Among 14 crystals of space group P3m1 that contain nitrogen, which one has an elastic constant C12 equal to 40.23 GPa, to within 5.00 GPa? We answer this by calculating the elastic constant C12 of candidates in turn, using MACE-MPA-0 in MACE 0.3.16. From earlier calculations, the formation energy of each candidate is already known, as listed below.

```json
[
  {"candidate": "AlGa2N3", "formation energy (eV/atom)": -0.840},
  {"candidate": "HfV2CN2", "formation energy (eV/atom)": -1.024},
  {"candidate": "AlIn2Sb2N", "formation energy (eV/atom)": 0.025},
  {"candidate": "MgTiN2", "formation energy (eV/atom)": -1.245},
  {"candidate": "ZrTiVN3", "formation energy (eV/atom)": -1.473},
  {"candidate": "Al4SbAsN2", "formation energy (eV/atom)": -0.539},
  {"candidate": "NbMoN", "formation energy (eV/atom)": -0.497},
  {"candidate": "MgGeN2", "formation energy (eV/atom)": -0.447},
  {"candidate": "Al3PN2", "formation energy (eV/atom)": -0.955},
  {"candidate": "Al6AsP2N3", "formation energy (eV/atom)": -0.749},
  {"candidate": "Sc2AlInN4", "formation energy (eV/atom)": -1.121},
  {"candidate": "HfCr5CN5", "formation energy (eV/atom)": -0.495},
  {"candidate": "Ta3Nb3CN2", "formation energy (eV/atom)": -0.751},
  {"candidate": "NbRuCN", "formation energy (eV/atom)": -0.128}
]
```

Among crystals of space group P3m1 that contain nitrogen, a higher formation energy has mostly gone with a lower elastic constant C12 in earlier results, and this guides which candidate to try.

Take MgGeN2 first. Its calculated elastic constant C12 is 83.29 GPa.

To bring the value down, we move to NbRuCN, whose formation energy of −0.128 eV/atom is higher. Its result is 94.04 GPa.

Against expectation, NbRuCN moves us away from the target, so the formation energy alone cannot guide the choice. We go on. To bring the value down, we move to AlIn2Sb2N, whose formation energy of 0.025 eV/atom is higher. Its result is 38.27 GPa.

This is the crystal that meets the target of 40.23 GPa, and we stop after three runs.